The task is to find, among 11 crystals of space group Immm, a crystal with a transverse speed of sound of 4.21 km/s within 0.10 km/s. We use rigid-ion Morse in LAMMPS and treat the candidates one by one.

The table below lists the mean nearest-neighbour distance for every candidate, taken from earlier calculations.

```
candidate  mean nearest-neighbour distance (Å)
SiGe2SnO8                                 1.87
Ti2GeSnO8                                 1.94
SrZn2O3                                   2.10
SrCa2O3                                   2.36
Mg2NiO3                                   2.11
Zr2GeSnO8                                 1.97
Ti2SiGeO8                                 1.87
BaSr4O5                                   2.57
TiSiSn2O8                                 1.89
Mg4ZnO5                                   2.11
TiSi2GeO8                                 1.84
```

The choice of the next candidate follows a trend seen in earlier results for crystals of space group Immm: a larger mean nearest-neighbour distance mostly comes with a lower transverse speed of sound.

The first candidate is SrCa2O3, and its transverse speed of sound comes out as 2.58 km/s. We are below the target and move to Zr2GeSnO8, whose mean nearest-neighbour distance of 1.97 Å is smaller. This gives 4.52 km/s. The last two results, joined by a straight line, point to a mean nearest-neighbour distance of about 2.03 Å. Of the candidates left, SrZn2O3 (2.10 Å) comes closest, and its calculation returns 3.13 km/s. After three runs, the search ends without a match. The results so far, together with the rule that guides the search, place the wanted crystal at a mean nearest-neighbour distance between 1.97 Å and 2.10 Å, but none of the untried candidates falls in that range. The closest result belongs to Zr2GeSnO8, at 4.52 km/s.